The question is which of 14 crystals that contain platinum has a volume per atom of 16.758 Å³, within 0.200 Å³. The volume per atom is calculated one candidate at a time with SevenNet-l3i5 in SevenNet. The following table gives the mean atomic mass of all candidates. These values were available before the search.

| candidate | mean atomic mass (u) |
|---|---|
| LaPt2B (P6_222) | 134.97 |
| CoCu3Pt3 (Imm2) | 119.26 |
| AuPt (WC type) | 196.03 |
| Co2NiPtP2 (P-62m) | 72.26 |
| Ni2PtSi6 (P-3m1) | 53.44 |
| TiCoCuPt (Pmmm) | 91.36 |
| MnPtTe2 (P-3m1) | 126.30 |
| Sr2PtTeO6 (I4/m) | 59.39 |
| Nb3AlPtW3 (R3) | 131.54 |
| Ni3PtSi2Sn2 (Pm) | 83.09 |
| AuPt4 (R-3m) | 195.46 |
| FeNiPt (P3m1) | 103.21 |
| NiPtGe2 (Pmc2_1) | 99.76 |
| V3Pt (Pm-3n) | 86.98 |

Earlier results for crystals that contain platinum show that those with a higher mean atomic mass mostly have a larger volume per atom. This trend guides the choice of candidates. The search begins with Sr2PtTeO6, which gives a volume per atom of 13.900 Å³. The value is below the target. The next candidate needs a higher mean atomic mass. FeNiPt has 103.21 u and gives 12.647 Å³. FeNiPt does not follow the rule of thumb. Its result lies further from the target, so other factors besides mean atomic mass matter. Result below target. Next candidate AuPt4, whose mean atomic mass of 195.46 u is higher. It gives 16.192 Å³. This is too low. A crystal with a higher mean atomic mass is next: AuPt, with 196.03 u. It gives 16.861 Å³. AuPt gives 16.861 Å³, which meets the target. Four runs were made in all.